## Volume per atom of Hf2CoNi3Si4 (C222) as a function of strain along [100] under uniaxial stress

The target is a volume per atom of 13.402 Å³ for Hf2CoNi3Si4 (C222), with a tolerance of 0.010 Å³. The setting varied is strain along [100] under uniaxial stress, and each point is calculated with MACE-MPA-0 in MACE 0.3.16. Runs are restricted to -3, -2, -1 and 0 %, with no intermediate settings possible.

Starting from 0 % gives 13.606 Å³.

The search moves to -2 %, because the value is too high and stretching a crystal usually gives it more volume. The result there is 13.476 Å³.

The last two runs, joined by a straight line, point to about -3.1 %. At -3 %, the nearest setting available, the result is 13.409 Å³.

This meets the target within the tolerance, which ends the search.

The runs, in the order in which they were made:

| strain (%) | volume per atom (Å³) |
|---|---|
| 0 | 13.606 |
| -2 | 13.476 |
| -3 | 13.409 |